At what pressure does the lattice parameter a of MgHf2O5 (Cmcm) reach 3.92 Å, within 0.01 Å? To be settled by PBEsol calculations in VASP. Only 0, 2.5, 5 and 7.5 GPa can be run, and nothing else is available.

Run 1, at 0 GPa, gives 3.94 Å. The result is too high, and pressure usually shortens the lattice parameters. Moved to 2.5 GPa accordingly, which gives 3.92 Å. That meets the target of 3.92 Å within tolerance. No further runs needed.